### The pressure at which BN (P6_3/mmc) attains a prescribed volume per atom

We determine the pressure for which the volume per atom of BN (P6_3/mmc) comes to 8.6 Å³, within 0.1 Å³, by a sequence of calculations with GFN1-xTB in tblite 0.8.0. At settings other than 0, 0.5, 1 and 2 GPa, no runs could be done.

A first run is made at 0 GPa. It gives 9.2 Å³. It is known that pressure lowers the volume per atom. With the current value too high, the search therefore moves to 0.5 GPa, where the result is 8.9 Å³. A linear estimate from the last two results places the target near 1.00 GPa. The run is made at 1 GPa, the closest available setting, and yields 8.6 Å³. This lies within the tolerance, and the search ends after three runs.